## Searching crystals of space group Pn-3m for a chosen lattice parameter a

Here the target is a lattice parameter a of 4.7112 Å, within 0.0300 Å. There are 10 crystals of space group Pn-3m to choose from. We work through them one at a time with r2SCAN in VASP.

The mean atomic mass of each candidate is known in advance. Here it is.

| candidate | mean atomic mass (u) |
|---|---|
| TaSi2 | 79.0 |
| SiO2 | 20.0 |
| Al2Ru | 51.7 |
| NiPt2 | 149.6 |
| Zr2O | 66.1 |
| Ag2O | 77.2 |
| CdO2 | 48.1 |
| Si2B | 22.3 |
| WS2 | 82.7 |
| MnPt2 | 148.4 |

For crystals of space group Pn-3m, earlier results link mean atomic mass and lattice parameter a. Where the mean atomic mass is higher, the lattice parameter a is mostly larger too. That steers the search.

Start with Si2B. The calculated lattice parameter a is 4.5383 Å. That is too low. So we pick a crystal with a higher mean atomic mass: CdO2, whose mean atomic mass is 48.1 u. It gives 4.7102 Å. The search ends with CdO2, at 4.7102 Å, after two runs.